The question is which of 11 crystals of three elements has a volume per atom of 17.52 Å³, within 0.50 Å³. We calculate the volume per atom one candidate at a time, with PBEsol in GPAW. The table below lists the known mean atomic mass of each candidate.

```
candidate  structure  mean atomic mass (u)
Mn2InB2         Cmmm                  49.3
BaAl9Ni2      P6/mmm                  41.5
VMnAs2         P-3m1                  63.9
BaSrSi4         P2/m                  56.2
ZnGeAs2         Aem2                  72.0
Mn2PI           P3m1                  66.9
TiWO4           Cmmm                  49.3
ZrSiGe2          R3m                  66.1
Cu3Ag3Sn2       Pmm2                  94.0
B2SbAs         P-4m2                  54.6
Sn7Se5S2        C2/m                  92.1
```

For crystals of three elements, earlier results suggest that where the mean atomic mass is higher, the volume per atom is mostly larger as well. That points us toward the next candidate.

1. The first candidate is ZnGeAs2, and its volume per atom comes out as 22.52 Å³.
2. Too high. The next candidate, BaSrSi4, has a lower mean atomic mass of 56.2 u and gives 23.82 Å³.
3. Contrary to the rule of thumb, BaSrSi4 took us further from the target. The mean atomic mass alone does not decide the outcome, and we carry on. We are above the target, so we move to a lower mean atomic mass and take BaAl9Ni2 (41.5 u). The result is 17.75 Å³.

So this is the crystal in question, and no further candidates need to be checked.